Which of 12 crystals of space group Amm2 has a volume per atom of 25.7 Å³, within 0.6 Å³? The volume per atom is calculated with PET-OMAD-S+D3(BJ) in UPET 0.3.1, one candidate at a time. We already know the mean atomic mass of all candidates. Here it is:

| candidate | mean atomic mass (u) |
|---|---|
| CsPbIBr2 | 125.4 |
| KScHf2O6 | 53.7 |
| Mg3CdO4 | 31.2 |
| KLaTi2O6 | 37.0 |
| ZrHf2SiO8 | 50.4 |
| AlGa3As3P | 61.5 |
| Al2Ga2AsP3 | 45.2 |
| ZrHf2TiO8 | 52.0 |
| ZnCd3Se4 | 89.8 |
| Li8SiSnO8 | 18.4 |
| AlGa3SbAs3 | 72.8 |
| Al2B2SbP3 | 36.3 |

For crystals of space group Amm2, the mean atomic mass and the volume per atom tend to rise together. Earlier results show that a higher mean atomic mass mostly means a larger volume per atom. The search follows that hint.

We start with ZrHf2SiO8. The calculation gives 10.4 Å³. This is below the target. A candidate with a higher mean atomic mass should help, and ZnCd3Se4 has one, at 89.8 u. Its result is 25.8 Å³. This crystal matches 25.7 Å³ closely enough. The search is over.